Which of 13 crystals of space group Cm has a minimum direct gap of 2.1 eV, within 0.1 eV? I calculated the minimum direct gap for one candidate at a time, using r2SCAN in GPAW. The volume per atom for each candidate, from earlier calculations:

```
candidate      volume per atom (Å³)
AlGaIn4As6                    26.43
AlGaInP3                      22.12
AlGaIn8As10                   27.15
In4As3P                       27.65
Al4In2As3P3                   23.33
Si2Sn2SO7                     12.80
Mg4TeSeS2                     26.06
Al3Ga5As8                     22.92
KPH2SeO3                      14.97
Si5Ge6Sn                      22.51
GaAl3As4                      22.94
AlGaIn2Sb2As2                 28.53
Na2CdSnSe3S                   29.51
```

Earlier results for crystals of space group Cm show that those with a larger volume per atom mostly have a smaller minimum direct gap. I used this to choose the candidates.

For Na2CdSnSe3S, the first candidate, the result is 1.5 eV. The value is too low, so a smaller volume per atom is needed. AlGaIn8As10, at 27.15 Å³, gives 0.3 eV. Against the rule of thumb, AlGaIn8As10 moved the value away from the target. The volume per atom evidently does not decide alone. I continued from there. Since the value is too low, the next choice is AlGaInP3, whose volume per atom is smaller at 22.12 Å³. The result is 2.1 eV. So this crystal is the one that was wanted, and no further candidates need to be checked.